Aim: among 12 crystals of space group P3m1, find one with a bulk modulus of 68 GPa, within 8 GPa. Candidates are calculated one by one with MACE-MPA-0 in MACE.

Candidates and their volume per atom from prior calculations:

\begin{tabular}{lr}
\hline
candidate & volume per atom (Å³) \\
\hline
ZnCd2HgO4 & 16.17 \\
Hg4TeSe2S & 31.54 \\
GaIn2As2P & 26.72 \\
Hf3Ta3Al2C4 & 14.18 \\
CdCu2O3 & 13.22 \\
AlGa3In4P8 & 23.71 \\
Ta3CrMo2N6 & 10.26 \\
EuSnN2 & 17.94 \\
Hg2SiGeN4 & 13.37 \\
MgZn2O3 & 12.32 \\
HfNbCN & 11.58 \\
Si7Ge5 & 21.62 \\
\hline
\end{tabular}

For crystals of space group P3m1, volume per atom and bulk modulus have mostly moved in opposite directions in earlier results: a larger volume per atom, a lower bulk modulus. Candidates are picked accordingly.

Starting with Hg2SiGeN4, the bulk modulus comes out as 136 GPa.

A larger volume per atom should lower the result. Candidate ZnCd2HgO4 (16.17 Å³) gives 91 GPa.

A straight line through the last two results puts the target at a volume per atom of about 17.60 Å³. Nearest among those left: EuSnN2 (17.94 Å³), giving 67 GPa.

This crystal meets the target within tolerance, found after three runs. End of search.